Determination of the biaxial strain in the (100) plane at which BaBiO3 (C2/m) attains a target mean nearest-neighbour distance

The question addressed was at which biaxial strain in the (100) plane the mean nearest-neighbour distance of BaBiO3 (C2/m) attains 2.267 Å, within 0.001 Å. It was answered by PET-OMAD-S calculations performed with UPET. Runs are available at 0, +1, +2 and +3 % only.

Initially, 0 % was used, and 2.261 Å was obtained.

A value that is too low has been obtained up to this point. Since stretching a crystal usually moves its atoms apart, the setting +1 % is selected next, and the result is 2.267 Å.

The tolerance is met, and the search is concluded with two runs in total.